The task is to find, among 14 crystals that contain indium, one with an effective electron mass of 0.104 mₑ, to within 0.020 mₑ. Each candidate needs its own PBEsol calculation in GPAW 26.7.0.

Earlier calculations give the band gap for every candidate. We collect these values in the following table.

```
candidate	band gap (eV)
RbInH8N4 (P4/n)	2.404
NaInTeS (I2_12_12_1)	1.552
Al2InN3 (Cmc2_1)	2.243
Al3GaIn2Sb2As4 (C2)	0.320
NbInO4 (Cmmm)	2.055
ZnIn2Te2Se2 (C2)	0.594
Y3Al3In2N8 (Cm)	1.175
Al3InO6 (R32)	3.681
NaIn5S8 (F-43m)	0.357
Ga3InCd2S8 (C2)	1.045
InAsS4 (I-4)	1.624
Al2GaInSe2S4 (Pm)	0.731
RbSrInP2 (P-4m2)	0.419
YScAl2In2N6 (P3m1)	1.403
```

Past results for crystals that contain indium guide the search. In these crystals a larger band gap mostly means a larger effective electron mass.

First you compute RbInH8N4 and get 0.408 mₑ.

Too high, so you choose Ga3InCd2S8, whose band gap is smaller at 1.045 eV. The calculation gives 0.205 mₑ.

A linear estimate from the last two results points to a band gap near 0.369 eV. The closest remaining candidate is NaIn5S8 (0.357 eV), which yields 0.092 mₑ.

That matches the target of 0.104 mₑ, and the search ends after three runs.